The 9 crystals of space group R3m that contain arsenic considered here are calculated one at a time with PBE in VASP, until one gives an elastic constant C13 of 24.35 GPa within 0.30 GPa.

Earlier calculations give the mean nearest-neighbour distance of every candidate, as set out in the following table.

| candidate | mean nearest-neighbour distance (Å) |
|---|---|
| Al5As2PN2 | 2.140 |
| GaAlAs2 | 2.484 |
| Ga5SbAs4 | 2.504 |
| Ga2In3Sb2As3 | 2.631 |
| In5AsP4 | 2.588 |
| Al5SbAs3P | 2.473 |
| Ga5SbAs2P2 | 2.448 |
| AlIn4As4P | 2.588 |
| Al3In2SbAs4 | 2.534 |

Within crystals of space group R3m that contain arsenic, earlier work shows that a lower elastic constant C13 is mostly found together with a larger mean nearest-neighbour distance, and candidates are chosen accordingly.

The first candidate is Al5As2PN2, with an elastic constant C13 of 57.74 GPa. The value lies above the target, so In5AsP4, whose mean nearest-neighbour distance of 2.588 Å is larger, is calculated next, giving 30.15 GPa. The result exceeds the target. The next candidate is therefore Ga2In3Sb2As3, whose mean nearest-neighbour distance is larger at 2.631 Å, and it yields 24.19 GPa. As the value meets the target of 24.35 GPa within the tolerance, the search ends with this crystal.